The question here is at which strain along [110] under uniaxial stress the density of TaNbN (P4/nmm) reaches 12.35 g/cm³, within 0.01 g/cm³. Calculations with PBEsol in VASP are used to answer it. Only the settings -1.6, -0.8, 0, +0.8 and +1.6 % were available for the runs.

With 0 % as the first setting, the result is 12.40 g/cm³. It is known that stretching a crystal usually lowers its density. With the present value too high, the next run therefore uses +0.8 %, which yields 12.35 g/cm³. The tolerance is satisfied at this point, which concludes the search.